Searching crystals of space group P4mm for a target band gap

We searched 9 crystals of space group P4mm for one with a band gap of 1.00 eV, within 0.04 eV. Each candidate was calculated in turn with PBE in FLEUR. Structural relaxation had been done with rev-vdW-DF2 before these calculations.

For each candidate, the table gives the known mean atomic mass.

| candidate | mean atomic mass (u) |
|---|---|
| GeSnO2 | 55.8 |
| SrSnO2 | 59.6 |
| BaSnO2 | 72.0 |
| SnPbO2 | 89.5 |
| Mn2PCl | 44.1 |
| GePbO2 | 78.0 |
| ZnSnO2 | 54.0 |
| CdSnO2 | 65.8 |
| Cd2PCl | 72.8 |

Among crystals of space group P4mm, a higher mean atomic mass mostly goes with a larger band gap, according to earlier results. This trend guided the search. For ZnSnO2, the first candidate, the band gap is 0.00 eV. The result falls short of the target. GePbO2, with its higher mean atomic mass of 78.0 u, gives 1.01 eV. This crystal meets the target of 1.00 eV, and the search ends.